### Screening crystals that contain tin for a given mean nearest-neighbour distance

The aim of this search is a mean nearest-neighbour distance of 1.75 Å within 0.04 Å among 10 crystals that contain tin. The mean nearest-neighbour distance of each candidate was calculated individually with r2SCAN in VASP. For all candidates, the mean atomic mass is known beforehand. The values are listed below.

```
candidate	structure	mean atomic mass (u)
SrCaNi8Sn4	I422	77
Pd5PtSn8	P2/m	120
Hf2SiSnO8	Cmmm	53
Zn4SiSn3As8	C2	78
BeCu2SnSe4	I-4	71
Sn2SO5	C2/m	44
AgAuSn	R3m	141
BaGa3Sn2	P-3m1	97
Cu3Au2Sn	C2	117
Cu2Ag10Sn3Sb	Pm	105
```

Earlier results for crystals that contain tin show that those with a higher mean atomic mass mostly have a larger mean nearest-neighbour distance. I used this to guide the choice of the next candidate.

The mean nearest-neighbour distance of Zn4SiSn3As8, the first candidate, is 2.44 Å. Since the result exceeds the target, the next candidate has a lower mean atomic mass. I took Sn2SO5 (44 u) and obtained 1.76 Å. This crystal is therefore the one I was looking for.